At which biaxial strain in the (10-10) plane does the in-plane stress of CoPd (R-3m) come to -6.124 GPa, give or take 0.500 GPa? We answer this with PBEsol runs in Quantum ESPRESSO. The available settings are limited to -1.5, -0.75, +0.75 and +1.5 %, and the answer must be sought among these.

The first run, at -0.75 %, gives -2.846 GPa. The value so far is too high. Since more stretching needs more tensile stress, the next run uses -1.5 %, which gives -5.872 GPa. Close enough to -6.124 GPa, so we're done.